# Finding a crystal with a given volume per atom among crystals with the cubic perovskite structure

Task: find which of 9 crystals with the cubic perovskite structure had a volume per atom of 10.7 Å³, within 1.0 Å³. The volume per atom was calculated with PBEsol+D3 in GPAW 26.7.0, one candidate at a time. The table gives the known mean atomic mass of every candidate.

\begin{tabular}{lr}
\hline
candidate & mean atomic mass (u) \\
\hline
PbZrO3 & 69 \\
CsPbBr3 & 116 \\
BaPbO3 & 79 \\
KAlO3 & 23 \\
BaTaO3 & 73 \\
CsSnI3 & 126 \\
SrFeO3 & 38 \\
SrNbO3 & 46 \\
HfPbO3 & 87 \\
\hline
\end{tabular}

Previous results for crystals with the cubic perovskite structure had shown that the volume per atom was mostly larger where the mean atomic mass was higher. This was used to pick candidates.

The first crystal calculated was BaTaO3, with a result of 13.4 Å³. Above target, so the search went to PbZrO3, whose mean atomic mass of 69 u is lower. Result: 14.0 Å³. For PbZrO3, the result moved away from the target, against the expected trend. The mean atomic mass alone did not settle it. The search was continued. Result too high. Moved to a lower mean atomic mass with SrNbO3 (46 u): 12.8 Å³. To bring the value down toward the target, a lower mean atomic mass was tried: SrFeO3, at 38 u, which gave 10.8 Å³. Its result lay within the tolerance, so this was the crystal looked for. The search ended after four runs.